**Target volume per atom among crystals of space group Cm**

Goal: a volume per atom of 38.08 Å³, within 0.80 Å³, among 9 crystals of space group Cm. One candidate per run, calculated with PET-OMat-S+D3(BJ) in UPET.

The mean atomic mass is available for all candidates beforehand:

| candidate | mean atomic mass (u) |
|---|---|
| Sc2BiSbTe2Se4 | 99.2 |
| ScAlN2 | 25.0 |
| Sb4Te5Se | 120.4 |
| ZrTi2VO8 | 30.5 |
| GaIn5Se5S | 89.2 |
| Rb2Au2I5Cl | 123.5 |
| AlIn4Sb2P3 | 82.3 |
| MgGeO3 | 29.0 |
| Ga5InTe6 | 102.4 |

Earlier results for crystals of space group Cm indicate that those with a higher mean atomic mass mostly have a larger volume per atom, and the search uses this. Starting with AlIn4Sb2P3, the result is 27.63 Å³. Since the value is too low, the next candidate is Rb2Au2I5Cl, whose mean atomic mass is higher (123.5 u). Result: 37.80 Å³. This is the crystal being looked for. The search ends after two runs.